The aim is to find the pressure at which the volume per atom of Zr2Hf5N7 (C2/m) reaches 11.29 Å³, within 0.02 Å³. Calculations with vdW-DF-cx in SIESTA answer this. The search is restricted to 0, 3, 6 and 9 GPa, since runs are possible at these settings alone.

A first calculation is made at 6 GPa. It yields 11.41 Å³. The last result was too high. The correction follows from the fact that pressure lowers the volume per atom. The next run was made at 9 GPa. This gave 11.29 Å³. The target was 11.29 Å³, and this result lies within the tolerance. The search therefore ends.